Which of 10 crystals of space group I-4m2 has a Debye temperature of 225 K? A deviation of up to 10 K is accepted. The Debye temperature is computed with LDA in GPAW 26.7.0, for one crystal after another. Earlier calculations provide the starting data. The table lists the volume per atom for each candidate.

\begin{tabular}{lr}
\hline
candidate & volume per atom (Å³) \\
\hline
Al2BAs2P & 18.45 \\
AlGa2SbP2 & 22.38 \\
AlIn2AsP2 & 23.76 \\
In3SbAs2 & 29.21 \\
Mg2CdS3 & 22.45 \\
LaLuV2O8 & 13.31 \\
Al3SbAs2 & 24.28 \\
BeCd2Se3 & 23.11 \\
MgCd2Te2S & 29.22 \\
AlGa2P2N & 16.81 \\
\hline
\end{tabular}

The choice of candidates is guided by earlier results for crystals of space group I-4m2. In these, the Debye temperature is mostly lower when the volume per atom is larger.

The search starts with AlGa2P2N. The result is 492 K.

The value is too high. MgCd2Te2S is calculated next, because its volume per atom of 29.22 Å³ is larger. The result is 184 K.

The linear estimate through the last two points is a volume per atom of about 27.57 Å³. No remaining candidate matches it exactly. In3SbAs2 is nearest, at 29.21 Å³, and gives 227 K.

This crystal meets the tolerance. The search among candidates is complete.